The goal was to find, among 12 crystals of space group Pm, a crystal with a band gap of 1.31 eV, give or take 0.08 eV. Candidates were calculated one by one with PBEsol+D3(BJ) in SIESTA 5.4.2.

The formation energy of the candidates had been calculated before, and the values appear in the table below.

```json
[
  {"candidate": "MgCd5Te6", "formation energy (eV/atom)": -0.3055},
  {"candidate": "Ga4Sb2AsP", "formation energy (eV/atom)": -0.1671},
  {"candidate": "Si3Sn3N8", "formation energy (eV/atom)": -0.5926},
  {"candidate": "Mg5CdTe6", "formation energy (eV/atom)": -0.6611},
  {"candidate": "Si5SnN8", "formation energy (eV/atom)": -1.1242},
  {"candidate": "Si2GeSnO8", "formation energy (eV/atom)": -2.1623},
  {"candidate": "Ga2In2TeSe3", "formation energy (eV/atom)": -0.4160},
  {"candidate": "In4Sb2AsP", "formation energy (eV/atom)": -0.0536},
  {"candidate": "SiSn5N8", "formation energy (eV/atom)": -0.1494},
  {"candidate": "MgCd2Te3", "formation energy (eV/atom)": -0.3932},
  {"candidate": "In4TeSe2S", "formation energy (eV/atom)": -0.4317},
  {"candidate": "Al4Sb2AsP", "formation energy (eV/atom)": -0.2133}
]
```

Earlier results for crystals of space group Pm showed that those with a higher formation energy mostly had a smaller band gap, and this guided the choice. The search began with In4Sb2AsP, which gave 0.00 eV. Since the value was below the target, Si5SnN8 was tried next, with a lower formation energy of −1.1242 eV/atom. The result was 2.85 eV. The last two points, on a straight line, placed the target at a formation energy of about −0.5457 eV/atom. Among those left, Si3Sn3N8 with −0.5926 eV/atom came closest. Its result was 1.29 eV. That was close enough to 1.31 eV, so this crystal was the one the search had been looking for. It took three runs.